This search sought the biaxial strain in the (0001) plane giving ScBi2SbTe6 (R3m) a volume per atom of 33.461 Å³, within 0.070 Å³. All runs used PET-MAD-S 1.6+D3(BJ) with UPET 0.3.1. Runs were possible only at -1.2, 0, +1.2 and +2.4 %.

The first run, at 0 %, gave 33.000 Å³. It is known that stretching a crystal usually gives it more volume. Because the current value was too low, +2.4 % was chosen next. It gave 33.855 Å³.

From a straight line through the last two points, the target lay at about +1.3 %. A run at the nearest available setting, +1.2 %, returned 33.435 Å³. The tolerance was met at this point, and the search for 33.461 Å³ was complete.